Finding the pressure at which AlBN2 (P3m1) reaches a chosen lattice parameter c

Using VASP 6.6.1 with PBEsol, several runs were made to find the pressure at which AlBN2 (P3m1) has a lattice parameter c of 4.6460 Å, allowing a difference of 0.0020 Å. Calculations can only be carried out at the following settings: 0, 2, 4 and 8 GPa.

The first run, at 0 GPa, gives 4.6654 Å. At this stage the value is too high. Since pressure usually shortens the lattice parameters, the search moved to 2 GPa, and the calculation there gave 4.6559 Å. A linear estimate from the last two runs gives about 4.1 GPa. The next run is therefore made at 4 GPa, the nearest available setting, and gives 4.6467 Å. This result is close enough to the target of 4.6460 Å, and the search stops after three runs.